### Target in-plane stress of Fe2CoNi (P4/mmm): determination of the biaxial strain in the (100) plane

Calculations with MEAM in LAMMPS determine the biaxial strain in the (100) plane at which the in-plane stress of Fe2CoNi (P4/mmm) comes to −0.32 GPa, within 0.07 GPa. The accessible settings are limited to -1, -0.5, +0.5 and +1 %.

First run: +1 %, with 0.77 GPa.

With the value too high and given that more stretching needs more tensile stress, the next run uses −0.5 %. It gives −0.32 GPa.

This meets the target within the tolerance, and no further runs are needed.